## Selection of a crystal by elastic constant C12 from crystals that contain sodium

Calculations with SevenNet-l3i5+D3(BJ) in SevenNet were made for one candidate after another, to find among 12 crystals that contain sodium one with an elastic constant C12 of 73 GPa within 3 GPa. The following table gives the formation energy of the candidates, as found in earlier calculations.

```
candidate   structure  formation energy (eV/atom)
NaYSn2O6       P4/mmm                      -2.089
RbNaI2O8         R-3m                      -0.784
NaSn2BiO6      P4/mmm                      -1.530
NaBiO3           R-3c                      -1.189
Na3LiS4         P-3m1                      -0.963
NaLiTa2O6      P4/mmm                      -2.632
RbNaHI           P4mm                      -0.849
NaNbO3            R3c                      -2.457
NaN3             R-3m                      -0.234
Na2Sr2CS          P-6                      -0.390
Na3AsSe3          R3c                      -0.832
Na2InH4O4F     P4/nmm                      -1.496
```

In earlier results for crystals that contain sodium, those with a higher formation energy had mostly shown a lower elastic constant C12. The candidates were selected on this basis. The first candidate, Na3AsSe3, gave an elastic constant C12 of 23 GPa. Since the value was below the target, the search moved to a lower formation energy with NaNbO3, at -2.457 eV/atom, which gave 79 GPa. Following a straight line through the two latest results, the target lay at a formation energy of about -2.283 eV/atom. NaYSn2O6, at -2.089 eV/atom, was the nearest of those left and gave 74 GPa. This crystal met the tolerance, and the search stopped after three runs.